We seek, among 13 crystals that contain lead, one whose formation energy is -1.377 eV/atom within 0.090 eV/atom, calculating the formation energy of one candidate at a time with PBEsol in VASP.

The table lists the volume per atom of each candidate as obtained in earlier calculations.

```
candidate         structure  volume per atom (Å³)
ZrSnPb2O6              Pmm2                14.078
In2Pb2O5               Ima2                16.054
CdGePbS4                I-4                27.176
MgSnPbTe3              P3m1                30.220
ZnPbS2                P-4m2                25.860
TaFeSi2Pb2             C2/m                18.368
Hg2PbP2                Cmcm                23.193
In2Pb          antifluorite                31.760
BaAg2Pb                R-3m                28.788
Pb6Te3Se2S             C2/m                30.337
GePb2Se2S              Immm                25.354
Ba4HfSnPb2O12        P4/mmm                14.961
TaFePb2O6             Fm-3m                12.692
```

The choice is guided by earlier results for crystals that contain lead, in which those with a larger volume per atom mostly also have a higher formation energy. Starting with ZnPbS2, the formation energy comes out as -0.458 eV/atom. Too high. Next candidate, smaller in volume per atom: TaFeSi2Pb2 (18.368 Å³), with 0.344 eV/atom. Result for TaFeSi2Pb2: further from the target, against expectation from volume per atom. The search continues nonetheless. Since the last result is too high, the next candidate has a smaller volume per atom: TaFePb2O6, at 12.692 Å³, giving -1.809 eV/atom. Estimate (straight line, last two results): volume per atom of 13.831 Å³. Remaining candidate closest to it: ZrSnPb2O6, 14.078 Å³. Result: -2.027 eV/atom. Against the rule of thumb, ZrSnPb2O6 moved the result away from the target. Volume per atom alone does not decide, and the search goes on. Since the last result is too low, the next candidate has a larger volume per atom: In2Pb2O5, at 16.054 Å³, giving -1.316 eV/atom. The result matches the target -1.377 eV/atom, so this is the crystal looked for. The search stops after five runs.